Films that contain aluminium: selection by ionisation energy

The aim was to find which of 8 films that contain aluminium had an ionisation energy of 6.14 eV, within 0.04 eV. The ionisation energy was calculated with PBE in CP2K for one candidate at a time. The following table records the band gap of the candidates, taken from calculations made earlier.

| candidate | crystal structure | film | band gap (eV) |
|---|---|---|---|
| GaAlP2(100) | P-4m2 | 13.6 Å | 1.040 |
| Al3AsP2(100) | – | 8 Å, As at the surface | 1.302 |
| AlCuS2(110) | I-42d | 7.6 Å | 1.828 |
| AlGa2P2N(010) | Cm | 7.3 Å | 1.746 |
| Al4GaAs4P(11-20) | R3m | 8.0 Å | 1.200 |
| ScAlGa2O6(100) | – | 12 Å, Sc at the surface | 3.226 |
| KAlHF3(100) | – | 7 Å, H at the surface | 5.585 |
| Al2GaSb3(010) | Imm2 | 13.2 Å | 0.559 |

Among films that contain aluminium, a larger band gap had been found mostly to go with a higher ionisation energy in earlier results. The search made use of this trend. For Al4GaAs4P(11-20), the first candidate, the calculated ionisation energy was 5.42 eV. To raise the result, a candidate with a larger band gap was selected, namely ScAlGa2O6(100) (3.226 eV). It gave 6.52 eV. Being too high, the result led to the choice of AlCuS2(110), a crystal with a smaller band gap of 1.828 eV, which yielded 5.44 eV. The search, which comprised three runs in total, did not produce the wanted crystal. Its guiding rule and the results obtained up to that point required a band gap from 1.828 eV to 3.226 eV, and no remaining candidate met this condition. The nearest result, 6.52 eV, belonged to ScAlGa2O6(100).